## The volume per atom of GeSe2 (I-42d) as a function of share of Ge replaced by Sn

To pin down the share of Ge replaced by Sn at which GeSe2 (I-42d) had a volume per atom of 27.79 Å³, within 0.20 Å³, a series of PBEsol runs was made in VASP. Only a fixed set of settings was available for the simulations: 0, 25, 50, 75 and 100 %.

The initial run was made at 75 % and gave 29.55 Å³. That was too high, and a single run could not show which way to go, so a second run followed at 25 %. It gave 27.83 Å³. That was close enough to 27.79 Å³, and the search ended after two runs.